**Finding the strain along [100] under uniaxial stress that gives ZrSe3 (P2_1/m) a chosen volume per atom**

At which strain along [100] under uniaxial stress does ZrSe3 (P2_1/m) reach a volume per atom of 23.66 Å³, within 0.02 Å³? We determine this by rev-vdW-DF2 calculations with VASP. In this protocol, the allowed settings are fixed to -0.75, 0, +0.75 and +1.5 %. Intermediate settings cannot be run.

At 0 %, the first calculation gives 23.82 Å³. Known from physics: stretching a crystal usually gives it more volume. With the current value too high, the search moves to −0.75 % and obtains 23.67 Å³. The result is within the tolerance, which completes the search. In total we made two runs.